**Band gap of crystals that contain scandium: search for a target value**

Which of 12 crystals that contain scandium has a band gap of 2.8 eV, within 0.1 eV? The band gap is calculated with PBEsol in VASP 6.6.1, one candidate at a time.

For each candidate, the mean nearest-neighbour distance is known from earlier calculations:

| candidate | structure | mean nearest-neighbour distance (Å) |
|---|---|---|
| LaSc5GaN7 | Cm | 2.1493 |
| ScB3N4 | P-43m | 1.6885 |
| Sc2FeRuO6 | R3 | 1.9986 |
| ScSbTe2Se | Cm | 2.8201 |
| ScGeSbTe4 | I-4m2 | 2.9248 |
| ScIn2N3 | P-3m1 | 2.2839 |
| Y4Sc2GaInN8 | Cm | 2.2673 |
| Sc5ZrGaTe2 | Amm2 | 2.8498 |
| ScHf2AgO6 | I-42m | 2.1291 |
| Sc4Al3GaN8 | Pm | 2.0779 |
| ScTaSnAs | Pmmn | 2.6275 |
| Y3Sc2InSb6 | P3m1 | 2.9745 |

Earlier data on crystals that contain scandium show that the band gap is mostly smaller where the mean nearest-neighbour distance is larger. This holds for crystals that contain scandium and directs the search.

Sc2FeRuO6 comes first and gives a band gap of 0.0 eV. Too low, so the search moves to a smaller mean nearest-neighbour distance. ScB3N4, with 1.6885 Å, gives 2.8 eV. This crystal meets the target of 2.8 eV, so the search stops here.